The aim is the share of Te replaced by S at which Bi2Te2Se (P2/m) has a lattice parameter a of 7.01 Å, to within 0.02 Å. Calculations use MACE-MPA-0+D3(BJ) in MACE 0.3.16. Only the settings 0, 25, 50, 75 and 100 % are available for calculation, and no values in between can be run.

A first run at 0 % yields 7.45 Å. The opening run, at the extreme setting, gave a value above the target. That leaves settings on a single side, and 50 % came next, with a result of 7.21 Å.

A linear estimate puts the target at roughly 92 %, so the next run is at 100 %, the closest setting. It gives 7.01 Å. That result is within the tolerance, and the search stops after three runs.